We search 12 crystals with the rock-salt structure for a shear modulus of 212 GPa, within 8 GPa. Each candidate needs its own calculation. These use WC in SIESTA. Previous calculations provide the mean nearest-neighbour distance for all candidates. They are listed in the following table.

| candidate | mean nearest-neighbour distance (Å) |
|---|---|
| NiO | 2.0703 |
| ZnTe | 2.8230 |
| ScN | 2.2373 |
| KH | 2.8099 |
| HfC | 2.3067 |
| CdTe | 2.9895 |
| SiC | 2.0289 |
| HgTe | 2.9781 |
| CdSe | 2.8117 |
| TiN | 2.1097 |
| ZrAs | 2.7104 |
| NbC | 2.2323 |

Earlier data on crystals with the rock-salt structure help here. In these, the shear modulus is mostly lower where the mean nearest-neighbour distance is larger. This tells us which candidate to try. NiO is calculated first. Its shear modulus is 57 GPa. This is too low. So we pick a crystal with a smaller mean nearest-neighbour distance: SiC, with 2.0289 Å. It gives 212 GPa. The tolerance is met. We have found the crystal we were looking for.